**Which of the crystals of the Cu3Au type reaches the wanted maximum zone-centre phonon frequency without LO shift**

Which of 14 crystals of the Cu3Au type has a maximum zone-centre phonon frequency without LO shift of 138 cm⁻¹, within 9 cm⁻¹? The maximum zone-centre phonon frequency without LO shift is calculated with PBEsol in GPAW, one candidate at a time.

The mean atomic mass is already known for every candidate:

```
candidate  mean atomic mass (u)
Ni3Si                      51.0
SrIn3                     108.0
Al3Rh                      46.0
Al3Ir                      68.3
Al3Co                      35.0
AgAu3                     174.7
NaBi3                     162.5
ZnGa3                      68.6
LiAl3                      22.0
LaGe3                      89.2
CoCu3                      62.4
Zn3Au                      98.3
Pd3Pt                     128.6
CuAu3                     163.6
```

Among crystals of the Cu3Au type, a higher mean atomic mass mostly goes with a lower maximum zone-centre phonon frequency without LO shift, according to earlier results. The search uses this as a guide.

The first candidate is Al3Rh. Its maximum zone-centre phonon frequency without LO shift comes out as 367 cm⁻¹.

That is too high, so the next candidate has a higher mean atomic mass: NaBi3, with 162.5 u. It gives 139 cm⁻¹.

With 139 cm⁻¹, NaBi3 meets the target. In total, two runs were made.